Task: find which of 13 crystals that contain niobium has a maximum zone-centre phonon frequency without LO shift of 670.09 cm⁻¹, within 20.00 cm⁻¹. Maximum zone-centre phonon frequency without LO shift calculated one candidate at a time with MACE-MPA-0 in MACE.

From earlier calculations, mean nearest-neighbour distance is already available for each candidate:

```
candidate,structure,mean nearest-neighbour distance (Å)
Ta2NbSi4Ge2,C2,2.62
Nb6AlSiC4,P-6m2,2.30
Hf3Nb2Cr3N8,Pm,2.13
NbNiPt,Imm2,2.72
HfNbSnPbO6,F-43m,2.22
Hf3NbO8,P-4m2,2.05
ZrNbRu2,P4/mmm,2.78
TaNb,CsCl type,2.87
Sr3TiNb2O9,P-3m1,2.17
TiTaNb2C4,P4/mmm,2.23
Zr2HfNbO8,P-4m2,2.07
Sr2NbBiO6,Pmm2,2.11
Ti3Nb2N5,R-3m,2.13
```

Previous results for crystals that contain niobium: larger mean nearest-neighbour distance, mostly lower maximum zone-centre phonon frequency without LO shift. Used to order the candidates. Began with TiTaNb2C4, which gives 568.36 cm⁻¹. This is too low, so the next candidate has a smaller mean nearest-neighbour distance: Zr2HfNbO8, with 2.07 Å. It gives 645.70 cm⁻¹. Below target, so smaller mean nearest-neighbour distance next: Hf3NbO8, mean nearest-neighbour distance 2.05 Å, gives 681.87 cm⁻¹. Accepted as the crystal looked for. Total: three runs.